# Selecting from tin-doped crystals by substitution energy

Which of 8 tin-doped crystals reaches a substitution energy of 0.73 eV, within 0.03 eV? We answer this with PBE in VASP, calculating one candidate at a time. Earlier calculations give the distance to the site's neighbours of each candidate, listed below.

```
candidate    crystal structure                      defect  mean distance to neighbours (Å)
Al8Cu2PtIr                C222  Sn-doped, cell of 36 atoms                            3.051
InPbTe2                   R-3m  Sn-doped, cell of 28 atoms                            3.190
YScInN3                   Imm2  Sn-doped, cell of 30 atoms                            2.322
Al3GaIn2N6                  Cm  Sn-doped, cell of 36 atoms                            2.102
AlGa2In2Sb5                 Cm  Sn-doped, cell of 30 atoms                            2.901
Al2Ga2InSb5                R3m  Sn-doped, cell of 40 atoms                            2.670
Al2GaInN4                  R3m  Sn-doped, cell of 32 atoms                            2.105
GaInPt            half-Heusler  Sn-doped, cell of 24 atoms                            2.761
```

In earlier results, tin-doped crystals whose distance to the site's neighbours is larger mostly show a substitution energy that is lower. The choice of candidates relies on this.

First, we calculate Sn-doped Al8Cu2PtIr and obtain 0.68 eV. To raise the value, the next candidate is Sn-doped AlGa2In2Sb5, with a smaller distance to the site's neighbours of 2.901 Å. It gives 0.64 eV. The result for Sn-doped AlGa2In2Sb5 moves away from the target, against the rule of thumb, so the distance to the site's neighbours is not all that counts. Since the value is too low, we move to a smaller distance to the site's neighbours and calculate Sn-doped GaInPt (2.761 Å), which yields 0.09 eV. With Sn-doped GaInPt, the value moves away from the target, which shows that the distance to the site's neighbours is not the only factor at work. To raise the value, the next candidate is Sn-doped Al2Ga2InSb5, with a smaller distance to the site's neighbours of 2.670 Å. It gives 0.72 eV. That matches the target of 0.73 eV within the tolerance, and the search ends after four runs.